Goal: find the thickness of a film with (100) faces at which Zr2N (rutile) has a density of states near the Fermi level of 1.04 states/eV per atom (±0.02 states/eV per atom). All runs used PBEsol in VASP 6.6.1. Runs are only available at 5.4, 8.1, 10.7 and 13.4 Å.

First run at 10.7 Å, result 0.90 states/eV per atom. That is too low, and one run doesn't tell which way to go, so I tried 13.4 Å: 0.81 states/eV per atom. Wrong way. Going to the other side, 8.1 Å gives 1.05 states/eV per atom. That is close enough, so the search stops after three runs.